Band gap among crystals that contain gallium

The target is a band gap of 1.42 eV, within 0.09 eV, among 12 crystals that contain gallium. Each candidate is calculated in turn with WC, using SIESTA 5.4.2. All structures were first relaxed with PBE.

For every candidate the mean atomic mass is already available:

\begin{tabular}{lrr}
\hline
candidate & structure & mean atomic mass (u) \\
\hline
Sc2GaN3 & Immm & 34 \\
Ga2AsP & R3m & 61 \\
SrGa2H2 & P-3m1 & 46 \\
Cr3Ga & Pm-3n & 56 \\
Al2GaPN2 & P2\_1 & 30 \\
GaBP2 & P3m1 & 36 \\
La2Ga5In5Ni & I-4m2 & 97 \\
ScGaCu2O4 & P312 & 38 \\
Al2Ga2InAs2P3 & Cm & 55 \\
LuScGa2O6 & P-3m1 & 46 \\
Ga3Co & P4\_2/mnm & 67 \\
Ga2InAs2N & P3m1 & 70 \\
\hline
\end{tabular}

In earlier results for crystals that contain gallium, crystals whose mean atomic mass is higher mostly had a smaller band gap. The search follows this rule within the family. For Ga3Co, the first candidate, the calculation gives 0.00 eV. The value is below the target. A candidate with a lower mean atomic mass, ScGaCu2O4 at 38 u, gives 1.47 eV. With this result, the crystal sought has been found, and the search stops after two runs.